**AlGa (R-3m): finding the shear strain between [1-100] and [0001] that gives the wanted mean nearest-neighbour distance**

The question is at which shear strain between [1-100] and [0001] the mean nearest-neighbour distance of AlGa (R-3m) reaches 2.8552 Å, within 0.0010 Å. I answered it with calculations using PBEsol in SIESTA. The available runs are at 0, +1.5, +3 and +4.5 %, and computing at any other setting was not possible.

Starting at 0 %, the result is 2.8717 Å.
With the first run at the end of the range already too high, the search could only move one way. Running +3 % gave 2.8559 Å.
With that, the target is met within tolerance and no further runs are needed.